Finding the strain along [1-100] under uniaxial stress at which CaMg9Co2 (P6/mmm) reaches a target transverse strain

Calculations with CHGNet 0.3.0 in the chgnet package are used to determine the strain along [1-100] under uniaxial stress at which the transverse strain of CaMg9Co2 (P6/mmm) equals -0.508 %, within a tolerance of 0.080 %. The setup permits calculations at -1.6, -0.8, +0.8 and +1.6 %, and no other values can be chosen.

The first run, at +0.8 %, gives -0.333 %.

The value obtained so far is too high. Since a crystal that is stretched in one direction usually shrinks across it, the next run uses +1.6 %, which gives -0.746 %.

The search ends without a setting that meets the tolerance. Between the neighbouring settings +0.8 % and +1.6 % the result passes the target of -0.508 %, yet both results lie outside the tolerance. The best available is +0.8 %, which gives -0.333 %, and a straight-line estimate puts the target at about +1.14 %.